### TiAlW (P-6m2): pressure required for a specified volume per atom

Calculations with r2SCAN in the unnamed code are used to find the pressure at which TiAlW (P-6m2) has a volume per atom of 15.8 Å³, within 0.1 Å³. Only the settings 0, 2.5, 5 and 7.5 GPa are supported for runs.

A first calculation at 2.5 GPa gives 15.6 Å³. It is known that pressure lowers the volume per atom. As the value so far is too low, 0 GPa is the appropriate next setting. It yields 15.8 Å³. That lies within the tolerance, which ends the search.